The target was an electron affinity of 5.99 eV, within 0.10 eV, among 11 films that contain oxygen. Calculations used PBE in SIESTA, one candidate at a time. Earlier calculations had already given the band gap for every candidate. These values are shown in the table.

```
candidate	crystal structure	film	band gap (eV)
YNbO4(010)	C2/c	5.5 Å	4.0
La2ScInO6(010)	P2_1/c	11.5 Å	2.7
TiO2(001)	–	7 Å, O at the surface	1.6
SiGeO4(010)	P2_1/c	8.7 Å	2.7
NbVO5(100)	Pmn2_1	7.4 Å	2.1
In2O3(10-11)	R-3c	9.2 Å	0.8
ZrTiO4(100)	Pmma	7.8 Å	2.4
TiGeO4(100)	Cmmm	13.0 Å	1.5
ScAlO3(100)	C2/m	12.5 Å	4.1
Mg2ZnO3(001)	Immm	18.1 Å	1.6
Zr2SiSnO8(100)	I-4m2	10.2 Å	2.6
```

For films that contain oxygen, earlier results indicated that the electron affinity was mostly smaller when the band gap was larger. Candidates were picked on that basis.

The first calculation, for SiGeO4(010), returned 5.60 eV. Since the value fell short of the target, ZrTiO4(100) was chosen for its smaller band gap of 2.4 eV. Its result was 4.14 eV. For ZrTiO4(100), the value went the wrong way despite the rule of thumb. The band gap alone did not decide the outcome, and the search went on. Since the value fell short of the target, TiGeO4(100) was chosen for its smaller band gap of 1.5 eV. Its result was 6.01 eV. This crystal met the target, so the search stopped here.